**ZrMoN2 (P-3m1): setting the volume per atom by biaxial strain in the (11-20) plane**

This brief seeks the biaxial strain in the (11-20) plane that brings the volume per atom of ZrMoN2 (P-3m1) to 11.22 Å³ within 0.01 Å³, using PBE in Quantum ESPRESSO 7.5. Calculations are restricted to 0, +0.5, +1 and +1.5 %, with no values in between.

First run: 11.15 Å³ at 0 %. The value so far is too low. Since stretching a crystal usually gives it more volume, the next setting is +0.5 %, which gives 11.22 Å³. This is within the tolerance, so the search ends.